**Choosing the pressure for a desired minimum direct gap in MgSe (rock salt)**

The aim of this search is to find the pressure at which the minimum direct gap of MgSe (rock salt) reaches 3.02 eV, within 0.03 eV. The question is answered with PW91 calculations in VASP 6.6.1. The calculations are possible at the settings 0, 1.5, 3, 4.5 and 6 GPa and at no others.

As a starting point, a run at 0 GPa yields 2.44 eV.

With the first run at an extreme setting and its value too low, all remaining choices lay on one side. Of these, 3 GPa was taken next. Its result was 2.74 eV.

By a linear estimate from the two most recent runs, the target lies at about 5.8 GPa. The calculation at the nearest available setting, 6 GPa, gives 3.01 eV.

This is within the tolerance, and the search ends here after three runs.

The runs discussed so far are summarised in the table below, which keeps the order in which they were performed.

```
pressure (GPa)  minimum direct gap (eV)
0                                  2.44
3                                  2.74
6                                  3.01
```